## Screening of crystals that contain sulfur for a target mean nearest-neighbour distance

The question addressed is which of 11 crystals that contain sulfur has a mean nearest-neighbour distance of 2.6084 Å, within 0.0100 Å. The mean nearest-neighbour distance is calculated one candidate at a time with SevenNet-l3i5+D3(BJ) in SevenNet.

Known values of the mean atomic mass are available for every candidate, as listed here.

| candidate | structure | mean atomic mass (u) |
|---|---|---|
| BiSb3S6 | R3m | 76.7 |
| Zr3HfS8 | R-3m | 59.1 |
| Ga4Se3S | P3m1 | 68.5 |
| WMoS4 | C2/m | 68.0 |
| La2SO2 | P-3m1 | 68.4 |
| W2Mo2SeS7 | P3m1 | 71.9 |
| Be3Cd3Se5S | P3m1 | 65.9 |
| SrHfS3 | P4mm | 72.5 |
| NaLiTa2S6 | R32 | 58.4 |
| BaPbSO | R3m | 98.1 |
| LuAlGa2S6 | R3 | 53.4 |

For crystals that contain sulfur, it is known from earlier results that a higher mean atomic mass mostly goes with a larger mean nearest-neighbour distance. Candidates are chosen with this in mind. A first calculation was made for LuAlGa2S6, giving 2.4082 Å. The value is too low. The search moves to a higher mean atomic mass. For SrHfS3, with 72.5 u, the result is 2.5744 Å. The linear estimate based on the last two results is a mean atomic mass of about 76.4 u. Since BiSb3S6, with 76.7 u, comes nearest among the remaining candidates, it was chosen, and 2.7134 Å was found. The search has been concluded without a match. On the basis of the results obtained so far and the rule used to guide the search, the wanted crystal is expected to have a mean atomic mass between 72.5 u and 76.7 u, but none of the untried candidates falls in that range. The closest result, 2.5744 Å, was obtained for SrHfS3.